Among 15 crystals that contain germanium, one with a band gap of 1.0 eV, within 0.1 eV, is wanted. Calculations with r2SCAN in GPAW 26.7.0 treat one candidate at a time.

The following table gives the mean nearest-neighbour distance of the candidates. The values come from earlier calculations.

| candidate | structure | mean nearest-neighbour distance (Å) |
|---|---|---|
| HfSiGeO6 | P2 | 1.70 |
| PdPtSiGe | P2_1/m | 2.45 |
| SiGe7 | P-43m | 2.43 |
| Si2GeSnO8 | Imm2 | 1.81 |
| Os2Ge3 | P-4c2 | 2.42 |
| MgGeO3 | R-3c | 1.79 |
| Ge2SnO6 | C2/c | 1.78 |
| Ga2GeS | I-42d | 2.42 |
| GeS | WC type | 2.72 |
| GeO2 | Fd-3m | 1.72 |
| Cs4Ge3S3 | Fmm2 | 2.84 |
| SiGe7 | P-4m2 | 2.44 |
| TiTaSiGe | Pmmm | 2.59 |
| HfPtGe2 | Pmn2_1 | 2.62 |
| Ge3Pb | P3m1 | 2.54 |

Among crystals that contain germanium, a larger mean nearest-neighbour distance has in earlier results mostly gone together with a smaller band gap. The search draws on this tendency. A first calculation for SiGe7 (P-43m) gives a band gap of 0.5 eV. This is too low, so a crystal with a smaller mean nearest-neighbour distance comes next. It is Os2Ge3, with a mean nearest-neighbour distance of 2.42 Å, and it gives 1.0 eV. This meets the target of 1.0 eV within the tolerance. The crystal sought has been found after two runs.